# Selecting from crystals of space group P-3m1 that contain ruthenium by mean nearest-neighbour distance

The task is to find, among 16 crystals of space group P-3m1 that contain ruthenium, a crystal whose mean nearest-neighbour distance is 2.622 Å, with a tolerance of 0.020 Å. Each candidate is calculated in turn using SevenNet-0 in SevenNet 0.13.0. The table below gives the mean atomic mass of each candidate, which is known in advance.

| candidate | mean atomic mass (u) |
|---|---|
| TaNb2Ru9 | 106.4 |
| AlCoRu2 | 72.0 |
| Ba3Ru2SnO9 | 58.5 |
| Ti4Ru2CN | 52.5 |
| Hg3Ru9BC2 | 103.1 |
| Al2Cu9Ru | 60.6 |
| Rb2RuF6 | 42.9 |
| Ba3RuSn2O9 | 59.6 |
| NiRu2 | 86.9 |
| Co2NiRu3 | 80.0 |
| IrRu | 146.6 |
| Co2RuSi6 | 43.0 |
| Al6Co2NiRu3 | 53.5 |
| Ni3RuSi2 | 55.6 |
| Ni2RuSi6 | 43.0 |
| Ru3Mo2 | 99.0 |

The choice is guided by earlier results for crystals of space group P-3m1 that contain ruthenium, in which those with a higher mean atomic mass mostly have a larger mean nearest-neighbour distance as well. First, Co2NiRu3 is calculated, giving 2.484 Å. Since the value falls short of the target, the next candidate should have a higher mean atomic mass. This is Ru3Mo2, at 99.0 u, which yields 2.688 Å. Assuming a straight line through the last two results gives an estimated mean atomic mass of 92.9 u. Of the candidates still open, NiRu2, with 86.9 u, is closest. It gives 2.610 Å. This crystal is therefore the one we were looking for, and no further candidates need checking.